### Target maximum gap near the Fermi level among boron-doped crystals

Which of 11 boron-doped crystals has a maximum gap near the Fermi level of 1.83 eV, within 0.20 eV? Candidates were calculated one at a time with PBE in VASP 6.6.1. Earlier calculations had already given the distance to the site's neighbours of every candidate. These values are listed below.

| candidate | crystal structure | defect | mean distance to neighbours (Å) |
|---|---|---|---|
| GeC7 | P-43m | B-doped, cell of 64 atoms | 1.61 |
| SiGe | zinc blende | B-doped, cell of 32 atoms | 2.14 |
| TiSi4C5 | R3m | B-doped, cell of 40 atoms | 1.99 |
| SiGeN2O | Cm | B-doped, cell of 30 atoms | 1.56 |
| ZnSiO3 | R32 | B-doped, cell of 40 atoms | 2.11 |
| HfSiO4 | F-43m | B-doped, cell of 24 atoms | 1.47 |
| MgSiO3 | Imm2 | B-doped, cell of 30 atoms | 1.84 |
| NaYC2O6 | C2 | B-doped, cell of 30 atoms | 1.37 |
| SiC | I-4m2 | B-doped, −1.2% biaxial strain in the (001) plane, cell of 32 atoms | 1.75 |
| ZrHfSi2O8 | I-4 | B-doped, cell of 24 atoms | 1.52 |
| Mg2GeSnO6 | R3 | B-doped, cell of 40 atoms | 2.02 |

Previous results for boron-doped crystals indicated that the maximum gap near the Fermi level mostly fell as the distance to the site's neighbours rose, those with a larger distance to the site's neighbours having a smaller maximum gap near the Fermi level. The search followed this. The calculation for B-doped NaYC2O6, taken first, gave 4.46 eV. The result was too high. Next came B-doped MgSiO3, with a larger distance to the site's neighbours of 1.84 Å, which gave 4.18 eV. The value was above the target. A larger distance to the site's neighbours was needed, and B-doped SiGe, at 2.14 Å, gave 0.55 eV. A straight line through the last two results put the target at a distance to the site's neighbours of about 2.03 Å. Of the candidates left, B-doped Mg2GeSnO6 came nearest, at 2.02 Å, and gave 1.85 eV. The crystal sought had been found, after four runs.